Goal: find among 9 crystals that contain carbon one with an effective hole mass of 1.8 mₑ within 0.1 mₑ. Candidates are calculated one after another using RPBE in GPAW 26.7.0. The crystal structures were relaxed beforehand with PBE.

For each candidate, the minimum direct gap is already known from earlier calculations. The values are:

| candidate | structure | minimum direct gap (eV) |
|---|---|---|
| Si5GeSnC5 | R3 | 2.2 |
| ZrSiC2 | P3m1 | 0.5 |
| TiSiC2 | P6_3mc | 1.0 |
| ZrSi5C6 | P3m1 | 1.0 |
| ZrSiC2 | P6_3mc | 0.7 |
| HfSiC2 | P6_3mc | 1.1 |
| SiCO4 | C222_1 | 6.6 |
| Ti3CO8 | P3m1 | 2.7 |
| SiSnC2 | P6_3mc | 2.4 |

The search relies on earlier results for crystals that contain carbon. In these, the effective hole mass is mostly larger where the minimum direct gap is larger.

1. The first candidate is TiSiC2. Its effective hole mass comes out as 0.7 mₑ.
2. The value is too low, so the search moves to a larger minimum direct gap. Ti3CO8 has 2.7 eV, and its result is 1.8 mₑ.

The target was 1.8 mₑ. This crystal meets it. No further candidates are needed.